Using LDA in Quantum ESPRESSO 7.5, we search for the number of layers at which the band gap of WSeS (R3m) equals 0.99 eV, give or take 0.09 eV. Structural relaxation was carried out earlier with PBE+D3(BJ) and not repeated for these calculations. Since calculations could be done at 1, 2, 3 and 5 layers only, the question must be answered among these values.

The search opens with a run at 1 layer, which gives 1.77 eV. Too high at the outermost setting: the remaining candidates all lie on one side. Moving to 3 layers, we obtain 0.51 eV. The results at 1 layer and 3 layers bracket the target. A run at 2 layers, between them, yields 1.04 eV. That is close enough to 0.99 eV, and the search stops after three runs.